# A crystal with a given shear modulus among crystals that contain silicon

Among 15 crystals that contain silicon, we look for one with a shear modulus of 133 GPa, to within 4 GPa. Candidates are calculated one after another with PBEsol in VASP 6.6.1.

From earlier calculations, the candidates have the following volumes per atom:

<table>
<tr><th>candidate</th><th>structure</th><th>volume per atom (Å³)</th></tr>
<tr><td>WSi</td><td>CsCl type</td><td>13.94</td></tr>
<tr><td>YTaSiGeO8</td><td>I-4m2</td><td>11.44</td></tr>
<tr><td>Li4Al4Si3Ge</td><td>P-43m</td><td>17.22</td></tr>
<tr><td>SiGe2SnO8</td><td>P2/m</td><td>9.69</td></tr>
<tr><td>HfSi2GeO8</td><td>Cmm2</td><td>9.35</td></tr>
<tr><td>HfSi2SnO8</td><td>Cmmm</td><td>10.03</td></tr>
<tr><td>Si3GeSn2N8</td><td>R3m</td><td>10.16</td></tr>
<tr><td>Zr3HfSi4S4</td><td>I4mm</td><td>16.48</td></tr>
<tr><td>SiS2</td><td>I-42d</td><td>21.65</td></tr>
<tr><td>Mg4SiGeO8</td><td>F-43m</td><td>9.74</td></tr>
<tr><td>ZrSiGeSnO8</td><td>Pm</td><td>10.53</td></tr>
<tr><td>Ru2Si</td><td>P-62m</td><td>13.25</td></tr>
<tr><td>HfNiSi</td><td>half-Heusler</td><td>15.60</td></tr>
<tr><td>MoSi2</td><td>I4/mmm</td><td>13.28</td></tr>
<tr><td>SiGe2SnO8</td><td>C2/m</td><td>9.64</td></tr>
</table>

Among crystals that contain silicon, a larger volume per atom mostly goes with a lower shear modulus, as earlier results show. The search uses this to pick candidates.

The first candidate is ZrSiGeSnO8, with a shear modulus of 112 GPa. Too low, so we move to a smaller volume per atom. For HfSi2GeO8, with 9.35 Å³, the result is 148 GPa. Joining the last two results by a straight line gives a volume per atom of about 9.84 Å³. Among those left, Mg4SiGeO8, at 9.74 Å³, is nearest. Its result is 109 GPa. This is too low, so the next candidate has a smaller volume per atom: SiGe2SnO8 (C2/m), at 9.64 Å³. It gives 132 GPa. The match is within the tolerance, so the search over crystals is complete.